**A search over biaxial strain in the (001) plane for a chosen mean nearest-neighbour distance of BaSnO3 (cubic perovskite)**

This search concerned the biaxial strain in the (001) plane needed for BaSnO3 (cubic perovskite) to reach a mean nearest-neighbour distance of 2.2351 Å, within 0.0005 Å. The mean nearest-neighbour distance was calculated with rigid-ion Morse, using LAMMPS. Only the settings -0.5, 0, +0.5 and +1 % were available for the runs.

Starting at 0 %, the first result was 2.2335 Å.

The result up to this point had been too low. As stretching a crystal usually moves its atoms apart, +0.5 % lay on the side that should correct this, and it gave 2.2351 Å.

The result lay within the tolerance of the target, so the search for 2.2351 Å was complete after two runs.